We want the strain along [0001] under uniaxial stress at which the volume per atom of Ga5InAs6 (P3m1) reaches 23.226 Å³, within 0.020 Å³. r2SCAN calculations in the unnamed code answer this. Our data set gives results at -3, -2, -1 and 0 % only.

The first run, at 0 %, gives 23.676 Å³. Here stretching a crystal usually gives it more volume. Our result is too high, so −1 % is the sensible next step. It yields 23.519 Å³. We draw a straight line through the last two results. It hits the target near −2.9 %. We run at −3 %, the closest setting, and get 23.219 Å³. This lies within the tolerance of the target, so the search ends.